**Identifying a crystal with a chosen maximum atomic spin moment among crystals of three elements**

Using AM05 in VASP, we calculate the maximum atomic spin moment of 13 crystals of three elements in sequence until one reaches 2.98 μB within 0.10 μB.

Previous calculations provide the following values of mean nearest-neighbour distance for the candidates:

```
candidate     structure  mean nearest-neighbour distance (Å)
NaVS2             P-3m1                                2.529
Mn2Pd5Pt         P4/mmm                                2.720
CoNiS2             R-3m                                2.122
Fe3Co2Ni         P4/mmm                                2.417
NiRuGe           P4/nmm                                2.397
Mn2ZnNi          P4/mmm                                2.517
Fe2Co3Pt3         P-4m2                                2.564
LiMn2S4          spinel                                2.315
GaFe2Co           F-43m                                2.438
NbMnP2            P-3m1                                2.353
CrWN2              Imm2                                2.059
FeRu2Pb         Heusler                                2.693
MnNiSb     half-Heusler                                2.517
```

The choice of the next candidate follows a trend seen in earlier results for crystals of three elements: a larger mean nearest-neighbour distance mostly accompanies a larger maximum atomic spin moment.

1. The search begins with LiMn2S4. Its calculated maximum atomic spin moment is 2.47 μB.
2. Since the value lies below the target, we choose Fe3Co2Ni, a crystal with a larger mean nearest-neighbour distance (2.417 Å). It returns 2.69 μB.
3. A straight line through the last two results puts the target at a mean nearest-neighbour distance of about 2.551 Å. Of the remaining candidates, Fe2Co3Pt3 comes nearest (2.564 Å) and gives 2.92 μB.

This crystal meets the target of 2.98 μB within the tolerance, so the search stops here.